This experiment determines, with LDA in Quantum ESPRESSO, the biaxial strain in the (0001) plane at which Mo2TeSe3 (P3m1) has a volume per atom within 0.050 Å³ of 20.935 Å³. Calculations can be carried out at the following settings only: -1.5, -0.75, 0, +0.75 and +1.5 %.

The first run is made at 0 % and gives 20.459 Å³.

At this stage the result is too low, and stretching a crystal usually gives it more volume. Setting +1.5 % is therefore run next. It gives 20.921 Å³. This is within the tolerance, and the search ends.